**Pressure required for a specified lattice parameter a in TaNbO4 (Cmmm)**

At which pressure does the lattice parameter a of TaNbO4 (Cmmm) come to 6.8953 Å, within 0.0040 Å? Calculations with LDA in VASP answer this. The set of permitted settings is 0, 4, 8 and 12 GPa. Runs outside this set are not possible.

A first calculation at 0 GPa returns 6.9530 Å. Status: too high. Because pressure usually shortens the lattice parameters, the search moves to 4 GPa, which yields 6.9242 Å. Drawing a straight line through the last two points puts the target near 8.0 GPa. The run at 8 GPa, the closest available setting, gives 6.8971 Å. This satisfies the tolerance, so no further runs are needed. Total: three runs.

All runs described above are listed below in the order in which they were made.

| pressure (GPa) | a (Å) |
|---|---|
| 0 | 6.9530 |
| 4 | 6.9242 |
| 8 | 6.8971 |